Calculations with PBEsol in Quantum ESPRESSO 7.5 are used to find, among 13 crystals that contain hafnium, one whose formation energy is −0.519 eV/atom within 0.100 eV/atom. Candidates are taken one at a time. Known values of mean atomic mass for the candidates are as follows.

```
candidate    structure  mean atomic mass (u)
HfTa4W2C7          R3m                    97
ZrHf2TiN4         Cmmm                    69
ZrHf3O8          P-4m2                    63
ZrHfTi2O8           P2                    41
ZrHf2Ti2N5         R3m                    61
Hf3TiN4         P4/mmm                    80
Zr5HfCN5          P3m1                    60
HfTi2V2N5         R-3m                    45
Hf2VMn4W          R-3m                   101
MgHf3N4          Pm-3m                    77
HfTaNiSi2        I-4m2                    95
ZrHfTiPb3O9         Pm                    72
Hf2TiVO8         P-4m2                    49
```

For crystals that contain hafnium, previous results indicate that the mean atomic mass and the formation energy tend to rise together, a higher mean atomic mass mostly accompanying a higher formation energy. The next candidate is chosen with this in mind. First, Zr5HfCN5 is calculated, giving a formation energy of −1.820 eV/atom. The result is below the target, which points to a crystal with a higher mean atomic mass. Hf3TiN4, whose mean atomic mass is 80 u, gives −1.934 eV/atom. With Hf3TiN4 the result moves the wrong way, so the mean atomic mass is only a rough guide. The search continues from here. Since the result falls short of the target, Hf2VMn4W is chosen next for its higher mean atomic mass of 101 u. Its value is −0.151 eV/atom. The last two results, taken on a straight line, point to a mean atomic mass of about 97 u. Of those still untried, HfTa4W2C7 (97 u) lies closest, and it gives −0.500 eV/atom. The crystal sought has therefore been found, after four runs.